Calculations with PBE in Quantum ESPRESSO 7.5 were used to determine at which share of Cd replaced by Hg the mean nearest-neighbour distance of CdNi2Pb (P-6m2) came to 2.665 Å, within 0.001 Å. Only the settings 0, 33.3, 66.7 and 100 % were available for the runs.

The first value obtained, at 100 %, was 2.677 Å. At the outermost setting the value was too high. This left the settings on one side only, and of these 33.3 % was taken next. It gave 2.669 Å. The change had been in the right direction but too small, so 0 % was tried next and gave 2.664 Å. This was within the tolerance, and the search ended there.

All runs described above are listed below in the order in which they were carried out.

```
share replaced (%)  mean nearest-neighbour distance (Å)
100                                               2.677
33.3                                              2.669
0                                                 2.664
```